## Dependence of the lattice parameter a of C (diamond) on the pressure and search for a target value

Runs at different values of the pressure were performed with SCC-DFTB in DFTB+ 25.1 in order to bring the lattice parameter a of C (diamond) to 3.545 Å, within 0.001 Å. Runs can be carried out at 0, 3, 6, 9 and 12 GPa and at no other settings.

The search is started at 3 GPa, which yields 3.551 Å. It is known that pressure usually shortens the lattice parameters. With the value so far too high, 9 GPa was therefore calculated next, giving 3.539 Å. A linear estimate from the last two runs places the target at about 6.0 GPa. The calculation is therefore performed at 6 GPa, the closest available setting, and yields 3.545 Å. Since the deviation from 3.545 Å is within the tolerance, this setting was accepted and the search was terminated after three runs.